At which strain along [100] under uniaxial stress does the density of Sc4AlN5 (I4/mmm) come to 4.277 g/cm³, within 0.005 g/cm³? Calculations with SevenNet-l3i5+D3(BJ) in SevenNet are used to answer this. Calculations are available only at the following settings: -2, -1, 0, +1 and +2 %.

Starting at -1 %, the result is 4.312 g/cm³. As the result to date is too high, and because stretching a crystal usually lowers its density, the search moves to 0 %. This gives 4.288 g/cm³. That moved towards the target without reaching it, so the search goes further, to +1 %, which gives 4.264 g/cm³. The target of 4.277 g/cm³ is bracketed by the neighbouring settings 0 % and +1 %, but neither result lies within the tolerance. The closest is 0 %, which gives 4.288 g/cm³. A linear interpolation between the two results suggests that the target would be reached at around +0.5 %. No setting is therefore selected.